Among 11 crystals that contain indium, a crystal with a volume per atom of 28.61 Å³, within 0.70 Å³, is sought. The candidates are calculated individually with AM05 in Quantum ESPRESSO 7.5. For all candidates, the mean atomic mass is available in advance, as follows.

| candidate | structure | mean atomic mass (u) |
|---|---|---|
| Mg3In | Cu3Au type | 46.93 |
| AlInO3 | I4/mcm | 37.96 |
| InBAsN | P3m1 | 53.64 |
| LiInSe | P4/mmm | 66.91 |
| In2BP3 | I-4m2 | 55.56 |
| In4SbAsP2 | P-42m | 89.74 |
| In3SbAs2 | P3m1 | 102.68 |
| InN | rock salt | 64.41 |
| InPS4 | I-4 | 45.67 |
| GaInN2 | P-4m2 | 53.14 |
| InSb | wurtzite | 118.29 |

Earlier results for crystals that contain indium show that those with a higher mean atomic mass mostly also have a larger volume per atom. This relation guides the choice of the next candidate.

The first candidate is InBAsN, with a volume per atom of 14.74 Å³. The value lies below the target. Moving to a higher mean atomic mass, the next choice is In4SbAsP2 (mean atomic mass: 89.74 u), with the result 28.50 Å³. This is the crystal that was sought, and the search ends here.